To identify, among 10 crystals of space group P6_3/mmc, a crystal with a density of 11.5 g/cm³ to within 0.2 g/cm³, PBEsol calculations in GPAW 26.7.0 are carried out for one candidate after another. Each candidate's mean atomic mass is known from the outset and appears in the table that follows.

```
candidate  mean atomic mass (u)
AlAgO2                     41.7
K3Sb                       59.8
CsTaCl3                    84.0
Ta2Al3Pt                  106.3
W2GeC                     113.1
LiCdSn                     79.4
Nb4SiC3                    54.5
Fe2Si                      46.6
CuTe                       95.6
In3Au                     135.4
```

For crystals of space group P6_3/mmc, previous results indicate that the density tends to be higher when the mean atomic mass is higher. This tendency informs which candidate is tried.

1. We begin with K3Sb, which gives 2.4 g/cm³.
2. To raise the result, a candidate with a higher mean atomic mass is needed, and W2GeC (113.1 u) is calculated next, giving 14.3 g/cm³.
3. Of the candidates not yet calculated, CuTe, with a mean atomic mass of 95.6 u, lies nearest to the linear estimate of 100.6 u. It gives 6.6 g/cm³.
4. The two most recent results, taken as lying on a straight line, indicate a mean atomic mass of approximately 106.7 u. Ta2Al3Pt, with 106.3 u, is closest to this and yields 11.5 g/cm³.

This is the crystal that was sought, and the search ends after four runs.